### Target minimum optical phonon frequency of Al2Cu (CdI2 type) and the biaxial strain in the (11-20) plane that yields it

For Al2Cu (CdI2 type), we vary the biaxial strain in the (11-20) plane until the minimum optical phonon frequency matches 135.83 cm⁻¹ within 2.00 cm⁻¹. All runs use PBE in CP2K 2026.2. The available settings are limited to 0, +1.5, +3 and +4.5 %.

Our starting point is 0 %, with a result of 158.21 cm⁻¹.
Because the first run already sits at the end of the available range and its result is too high, the search continues on the one remaining side with +3 %, which yields 134.80 cm⁻¹.
The search therefore ends after two runs, since the result falls within the tolerance.
We interpolate between the calculated points and find that exactly 135.83 cm⁻¹ lies near +2.87 %.